Searching films with (11-20) faces for a chosen electron affinity

This example shows how to search 11 films with (11-20) faces for an electron affinity of 3.379 eV, to within 0.090 eV, by calculating the electron affinity of one candidate at a time with AM05 in SIESTA. These calculations start from crystal structures that had been relaxed with another method, namely PBEsol.

Earlier calculations give the band gap for every candidate, as shown here.

```
candidate	crystal structure	film	band gap (eV)
Ge2SnSe3(11-20)	P3m1	6.0 Å	0.52
ZnCdSe2(11-20)	R3m	4.1 Å	2.49
LuYO3(11-20)	P6_3/mmc	7.3 Å	2.94
AlAs(11-20)	wurtzite	10.0 Å	1.57
CdSnO3(11-20)	R-3	11.0 Å	1.11
ScInN2(11-20)	P3m1	7.1 Å	1.50
GaInSb2(11-20)	P3m1	4.4 Å	1.39
InAgGe2O6(11-20)	R-3	7.8 Å	1.04
ScZn2Te3H(11-20)	P-6m2	3.9 Å	0.81
CdSiCS(11-20)	P3m1	10.0 Å	0.81
Al2GaIn2As5(11-20)	R3m	4.1 Å	1.78
```

Among films with (11-20) faces, a larger band gap has mostly gone with a smaller electron affinity in earlier results, and this helps us decide what to try next.

The search starts with AlAs(11-20), for which we obtain 3.716 eV. The result is above the target, so the next candidate should have a larger band gap. We choose Al2GaIn2As5(11-20), with 1.78 eV, and get 3.434 eV. The result is near enough to 3.379 eV, and this crystal is the one we wanted.